Looking among crystals of two elements for one with the wanted effective hole mass

Which of these 11 crystals of two elements has an effective hole mass of 3.89 mₑ, within 0.10 mₑ? To find out, I calculate the effective hole mass for one candidate at a time with HSE06+D3 in VASP 6.6.1.

The table below lists the minimum direct gap for each candidate, taken from earlier calculations.

| candidate | minimum direct gap (eV) |
|---|---|
| HgSe (Pnma) | 2.3 |
| HfSe2 (CdI2 type) | 2.2 |
| HgI (I4/mmm) | 2.8 |
| GaSe (R3m) | 1.9 |
| CO2 (Pbcn) | 8.3 |
| CS2 (Pbcn) | 4.1 |
| CO2 (Pnma) | 8.4 |
| HgF (I4/mmm) | 3.7 |
| HgO (Pnma) | 3.0 |
| HgS (Pnma) | 3.2 |
| Te2C (P4_2/mnm) | 2.4 |

In earlier results for crystals of two elements, the ones with a larger minimum direct gap were mostly also the ones with a larger effective hole mass, and that guided the order of the search.

The first calculation, for CO2 (Pbcn), gave 3.47 mₑ. Since the result is below the target, I moved to a larger minimum direct gap and took CO2 (Pnma) (8.4 eV), which gave 3.95 mₑ. Since that is close enough to 3.89 mₑ, this crystal is the one the search was meant to find, and the search ends after two runs.